Here the task is to find, among 14 crystals that contain palladium, a crystal whose Fermi velocity is 9.74 ×10⁵ m/s, with a tolerance of 0.30 ×10⁵ m/s. Each candidate is calculated separately with rSCAN, running VASP 6.6.1. These values rest on structures that had already been relaxed, using PBE rather than the present method.

Each candidate comes with a known mean atomic mass, given in this table.

| candidate | structure | mean atomic mass (u) |
|---|---|---|
| CoPd | R-3m | 83 |
| In2Pd | R3m | 112 |
| AuPdSn2 | P-3m1 | 135 |
| Ni2Pd | Immm | 75 |
| Co3Pd | P-6m2 | 71 |
| FePd3 | Cu3Au type | 94 |
| Fe2CoPd | P-6m2 | 69 |
| CaPdSO | Pmmm | 49 |
| Mn2CoPd | P-6m2 | 69 |
| Ni2PdPt | P4mm | 105 |
| CuPdPtSn | F-43m | 121 |
| FeCoPd2 | Cmmm | 82 |
| MnPd3 | Cu3Au type | 94 |
| InPd | CsCl type | 111 |

For crystals that contain palladium, I know from earlier results that the Fermi velocity mostly rises with the mean atomic mass. Where I need a higher Fermi velocity, I pick a candidate whose mean atomic mass is higher. The first candidate is Fe2CoPd. It gives 2.61 ×10⁵ m/s. The value falls short, so I look for a higher mean atomic mass and pick CuPdPtSn, at 121 u. Its result is 9.08 ×10⁵ m/s. A straight line through the last two results puts the target at a mean atomic mass of about 126 u. Of the crystals left, AuPdSn2 comes nearest, at 135 u, and it gives 9.67 ×10⁵ m/s. This is close enough to the target of 9.74 ×10⁵ m/s, so I stop here with this crystal after three runs.